At what biaxial strain in the (10-10) plane does ZnS (P6_3mc) have a minimum direct gap of 2.45 eV, to within 0.02 eV? I find out with calculations in the unnamed plane-wave code, using r2SCAN. Before these calculations I relaxed the crystal structures with a different method, PBE. The available settings are limited to 0, +1, +2 and +3 %. No other settings can be run.

The first run, at 0 %, gives 2.58 eV. I began at an extreme setting, and the value came out too high. That leaves the settings on a single side, and of these I take +2 % next. The result is 2.35 eV. Drawing a straight line through the two latest results, I expect the target at roughly +1.1 %. The nearest setting I can use is +1 %. It gives 2.46 eV. This is within the tolerance, so I stop here.